### Which of the crystals of space group P-4m2 that contain tellurium has the volume per atom I want?

I look for a volume per atom of 31.24 Å³, within 0.80 Å³, among 14 crystals of space group P-4m2 that contain tellurium. The calculations are done with PBE in VASP, one crystal at a time.

The following table gives the mean atomic mass of the candidates, which is known beforehand.

| candidate | mean atomic mass (u) |
|---|---|
| Mg5NiTe6 | 79 |
| MgZnTe2 | 86 |
| ZnCd5Te6 | 116 |
| Ti2SnTe3 | 100 |
| Zn3BeTe4 | 89 |
| MgCdTe2 | 98 |
| BeTe6 | 111 |
| Ge2TeO4 | 48 |
| Ge2TeO3 | 53 |
| Mg3TeSe2 | 60 |
| Mg3CdTe4 | 87 |
| Mg5CdTe6 | 83 |
| Cd3HgTe4 | 131 |
| MgCd5Te6 | 113 |

Within crystals of space group P-4m2 that contain tellurium, earlier results point to a trend: the mean atomic mass and the volume per atom mostly increase together. I choose the next candidate with this in mind. The first candidate is Ge2TeO3. It gives 16.29 Å³. That is too low, so I turn to a crystal with a higher mean atomic mass: Ti2SnTe3, at 100 u. It gives 23.78 Å³. Too low, then. I move to Cd3HgTe4, whose mean atomic mass is higher at 131 u, and get 36.45 Å³. Drawing a straight line through the two latest points, I expect the target at a mean atomic mass of about 118 u. I take ZnCd5Te6, at 116 u, the nearest one left, and obtain 35.04 Å³. Since the value lies above the target, I choose a crystal with a lower mean atomic mass. This is BeTe6 (111 u), which gives 31.36 Å³. The result lies within the tolerance of the target, which makes this the crystal I wanted.